The question is which biaxial strain in the (001) plane gives W2MoSi6 (C222) an in-plane stress of -4.890 GPa, within 0.400 GPa. It is answered by calculations with PET-OMAD-S+D3(BJ), carried out in UPET. Calculations are available only at the following settings: -1, -0.5, +0.5 and +1 %.

At +0.5 %, the first run yields 2.098 GPa.

Because more stretching needs more tensile stress, a value that is too high points the search towards -0.5 %, where the result is -2.244 GPa.

On a straight line through the two latest runs, the target falls at about -1.11 %. At -1 %, the nearest setting, the value is -4.662 GPa.

That is within the tolerance: -1 % gives -4.662 GPa, and three runs were needed in all.